**Finding the strain along [001] under uniaxial stress that gives ScAg (CsCl type) a target Fermi velocity**

At which strain along [001] under uniaxial stress does the Fermi velocity of ScAg (CsCl type) reach 4.409 ×10⁵ m/s, within 0.005 ×10⁵ m/s? This is answered here by calculations with PBEsol in the unnamed code. For reference, the available settings are 0, +1, +2 and +3 %, and no others.

A first run is made at 0 %. The result is 4.460 ×10⁵ m/s. A value above the target at the outermost setting leaves settings on one side only. The next, +2 %, yields 4.409 ×10⁵ m/s. That is close enough to the target of 4.409 ×10⁵ m/s, and the search stops here.